Tuning the in-plane stress of V3Si (Pm-3n) by biaxial strain in the (001) plane

We looked for the biaxial strain in the (001) plane at which V3Si (Pm-3n) has an in-plane stress of 2.721 GPa, to within 0.600 GPa, using PBE in VASP 6.6.1. The possible settings were -2, -1, +1 and +2 %, and runs were restricted to these.

The search began at −2 %. The result was −5.974 GPa.

Because more stretching needs more tensile stress and the last result was too low, the next setting followed directly: −1 %. Its run gave −2.248 GPa.

A straight line through the last two runs reached the target at about +0.3 %. The nearest available setting was +1 %, which gave 2.459 GPa.

That result met the target of 2.721 GPa, and no further runs were made.